The longitudinal speed of sound of crystals that contain tellurium and the search for a target value

I wanted to find out which of 12 crystals that contain tellurium had a longitudinal speed of sound of 4.12 km/s, within 0.06 km/s. The candidates were calculated one at a time with PET-OMat-S in UPET. Before the search, the mean nearest-neighbour distance of each candidate was collected from earlier calculations:

```
candidate     structure  mean nearest-neighbour distance (Å)
BeCu2GeTeSe3         P1                                 2.35
Cd5Te4Se           Imm2                                 2.80
Be6Te5Se             Cm                                 2.37
Mg2Zn2Te2SeS         Pm                                 2.53
Ge4Te2SeS          P2/m                                 2.84
CdPbTeSe           P3m1                                 2.86
Ge3PbTe2SeS          Pm                                 2.71
TbLuTe2            R-3m                                 3.04
CdTe             P3_121                                 2.90
ZnInAgTe3            Cm                                 2.72
GeSn2Te2Se         P3m1                                 2.94
CrCdTe2             R3m                                 2.75
```

Earlier results for crystals that contain tellurium showed that those with a larger mean nearest-neighbour distance mostly had a lower longitudinal speed of sound, and this was used to guide the choice of candidates.

First, TbLuTe2 was calculated, giving a longitudinal speed of sound of 3.27 km/s. The value was too low. The next candidate therefore had a smaller mean nearest-neighbour distance: CrCdTe2, with 2.75 Å, which gave 3.05 km/s. The result for CrCdTe2 did not follow the rule of thumb and moved away from the target. Other factors besides the mean nearest-neighbour distance must have played a part, and the search went on. Since the result was below the target, I moved to a smaller mean nearest-neighbour distance and took Be6Te5Se (2.37 Å). This gave 4.80 km/s. From a straight line through the last two results, the target corresponded to a mean nearest-neighbour distance of about 2.52 Å. Among the candidates left, Mg2Zn2Te2SeS was nearest at 2.53 Å. Its result was 4.10 km/s. This was the crystal that was being looked for, so the search ended.